Target Young's modulus: a search among crystals of four elements

Among 13 crystals of four elements, we look for one whose Young's modulus lies within 5.0 GPa of 99.8 GPa. The calculations use UPET at the PET-OMat-S level, one candidate at a time. The candidates and their volume per atom, as found in earlier calculations, are as follows.

```
candidate,structure,volume per atom (Å³)
Rb4CuAsBr3,P-6m2,43.825
HfNb2Mo3N6,P-62m,10.733
Li2ScTiRh4,R-3m,14.184
Ni4PdPt3Si8,Pm,13.764
AlGa3In2P6,Cm,22.610
Al3Ga3Sb4As2,Pc,27.962
SrAlCdSi2,P3m1,24.457
Al3SbAsP,Imm2,24.636
AlIn6Sb4P3,R3m,31.167
V12Si2GeSn,Fm-3,13.729
NiCu2Ag3Sn2,Amm2,16.750
TiCoPtMo,F-43m,14.203
Ti4PdPt3Ge4,P-43m,17.836
```

Earlier results for crystals of four elements show that those with a larger volume per atom mostly have a lower Young's modulus, and this guides the choice of the next candidate.

First, Ti4PdPt3Ge4 is calculated, giving 148.9 GPa. As the value exceeds the target, a crystal with a larger volume per atom is chosen next. This is AlGa3In2P6, at 22.610 Å³, and the result is 102.0 GPa. That matches the target within the tolerance, and the search stops.